The question is at which pressure the minimum direct gap of Sn3N4 (Fd-3m) comes to 1.87 eV to within 0.03 eV. It is answered by calculations with HSE06@PBE in GPAW. The crystal structures had been relaxed beforehand with r2SCAN. No setting other than 0, 3, 6, 9 and 12 GPa can be used in the runs.

The first run is made at 0 GPa and gives 1.55 eV.

Since the result at the extreme setting was already too low, the search continues on the one remaining side with 6 GPa, which gives 1.87 eV.

This meets the target of 1.87 eV within the tolerance, and the search stops here.